Search among 13 crystals that contain gallium for a minimum direct gap of 0.513 eV, within 0.070 eV. Each candidate is calculated separately with PBE, using VASP 6.6.1. The mean atomic mass is already known for each candidate and is listed below.

```
candidate             mean atomic mass (u)
GaAuS3 (C2/c)                           73
Ga3AlN4 (R-3m)                          37
YAl2GaN4 (Cmmm)                         34
Al7GaAs4P4 (Pmm2)                       43
GaCuAsCl (Cc)                           61
ScGaIn3N5 (R3m)                         53
Sc4GaB2N7 (Cm)                          26
Al2Ga2AsP3 (Fmm2)                       45
AlGa7N8 (Cm)                            39
Zn4GaInO7 (P6_3/mmc)                    43
Ca2GaCuSe4 (I-42m)                      66
ScGaInAs3 (P3m1)                        76
Sc2AlGaN4 (R3m)                         30
```

For crystals that contain gallium, earlier results indicate that the minimum direct gap is mostly smaller where the mean atomic mass is higher. The choice of candidates follows this trend. The search begins with YAl2GaN4, which gives 2.026 eV. To lower the result, ScGaInAs3 is taken next, with a higher mean atomic mass of 76 u. It gives 0.222 eV. A line through the last two points meets the target at a mean atomic mass of about 69 u. Ca2GaCuSe4, with 66 u, lies closest and yields 0.905 eV. The linear estimate from the last two results is a mean atomic mass of about 72 u. The closest remaining candidate is GaAuS3, at 73 u, which gives 0.490 eV. This crystal meets the target 0.513 eV within the tolerance, so it is the one sought. The search ends after four runs.